### Tuning the density of LiTi8O13 (R-3) by pressure

The question was at which pressure the density of LiTi8O13 (R-3) reaches 4.336 g/cm³, within 0.010 g/cm³. We answered it with CHGNet 0.3.0 calculations in the chgnet package. Runs were only possible at 0, 2, 4 and 8 GPa.

Starting at 0 GPa, we obtained 4.056 g/cm³. Because pressure raises the density and the last result was too low, the next setting followed directly: 2 GPa. Its run gave 4.140 g/cm³.

Drawing a straight line through the last two results put the target near 6.7 GPa. The closest setting we could use was 8 GPa. It gave 4.338 g/cm³. That result met the target of 4.336 g/cm³, and no further runs were made.